### Biaxial strain in the (001) plane at which ScNbO4 (P2/c) attains the wanted in-plane stress

At which biaxial strain in the (001) plane does the in-plane stress of ScNbO4 (P2/c) come to -3.4 GPa, within 0.6 GPa? This is answered by PBEsol calculations carried out in VASP. Runs are restricted to -2, -1, +1 and +2 %, and no other settings can be used.

Starting at +2 %, the result is 5.4 GPa. It is known that more stretching needs more tensile stress. With the current value too high, +1 % was therefore chosen next, and 2.8 GPa was obtained. A linear estimate from the last two runs puts the target near -1.4 %. At -1 %, the closest setting available, -3.0 GPa is obtained. Since the target is reached within the tolerance, the search is complete.